Which of 13 crystals of four elements has a density of 5.26 g/cm³, within 0.20 g/cm³? We calculated the density with r2SCAN+D3(BJ) in VASP, one candidate at a time. The following table gives the known mean atomic mass of each candidate.

```
candidate     structure  mean atomic mass (u)
ZrTiSe2S2          P3m1                 60.19
BaCuSeF          P4/nmm                 74.71
WMoSe2S2             Cm                 83.64
AlGa7As6P2           R3                 64.16
Sc2AlB3N6          P3m1                 19.45
Bi2Sb2Te3S3          Cm                114.05
W2Mo2Se3S5         P3m1                 79.73
HfPt2TeSe5           Cm                121.23
AlB4P2N3             Cm                 17.42
Hf3Ta2Te2Se8       P3m1                118.96
K2CdBr2F2        P4/mmm                 55.49
BiSbTe2Se          C2/m                132.98
Bi6Te3Se2S4          Cm                128.19
```

Earlier results establish a tendency within crystals of four elements: those with a higher mean atomic mass mostly have a higher density. The candidates were chosen with this in mind.

The search started with BaCuSeF, whose density comes out as 6.19 g/cm³. The value lies above the target. The next candidate, K2CdBr2F2, has a lower mean atomic mass of 55.49 u and gives 3.43 g/cm³. A straight line through the two most recent results meets the target at a mean atomic mass near 68.23 u. The nearest remaining candidate, AlGa7As6P2 with 64.16 u, gives 5.30 g/cm³. With the tolerance met, this crystal is identified as the one sought.